### Determination of the pressure giving a set volume per atom for HgTe (zinc blende)

The pressure is sought at which the volume per atom of HgTe (zinc blende) comes to 23.5 Å³, within 0.6 Å³. The volume per atom is calculated with PBEsol in the unnamed code. The admissible settings are 0, 0.3, 1.5, 1.8, 9 and 45 GPa, and no others.

Starting at 0 GPa: 34.5 Å³. Result so far: too high. Known relation: pressure lowers the volume per atom. Next setting accordingly: 1.5 GPa. Value: 33.4 Å³.

The last two runs, joined by a straight line, put the target near 15.00 GPa. Run at 9 GPa, the closest available: 29.8 Å³. Not yet at the target, though moving toward it. Run at 45 GPa: 23.3 Å³. This is close enough to the target, and the search ends here after four runs.